Selecting one of the crystals that contain titanium by its effective hole mass

The question is which of 8 crystals that contain titanium has an effective hole mass of 2.2 mₑ, within 0.1 mₑ. The effective hole mass was calculated for one candidate at a time, with PBEsol+U in Quantum ESPRESSO 7.5. The crystal structures had been relaxed with PBEsol before these calculations. The table below gives the band gap of the candidates, taken from earlier calculations.

| candidate | structure | band gap (eV) |
|---|---|---|
| HfTiPb2O6 | Imm2 | 2.60 |
| Mg4TiSiO8 | F-43m | 4.87 |
| Sr2TiO4 | I4/mmm | 2.26 |
| Mg2TiSnO6 | R3 | 3.33 |
| SrHfTiPbO6 | Pmm2 | 2.76 |
| TiC2O6 | C222 | 2.85 |
| MgTiO3 | R3m | 2.23 |
| TiSnO3 | P4mm | 1.23 |

The choice of the next candidate is guided by earlier results for crystals that contain titanium, in which a larger band gap mostly coincided with a larger effective hole mass. The first candidate is TiC2O6, with a calculated effective hole mass of 2.0 mₑ. That is too low, so the next candidate should have a larger band gap: Mg2TiSnO6, at 3.33 eV. It gave 1.8 mₑ. For Mg2TiSnO6, the outcome departed from the target instead of approaching it, indicating that the band gap is only a rough guide. Since the result is below the target, I chose a crystal with a larger band gap, namely Mg4TiSiO8 (4.87 eV), which gave 2.2 mₑ. This crystal is accordingly the one that was being looked for, and no further candidates need to be examined.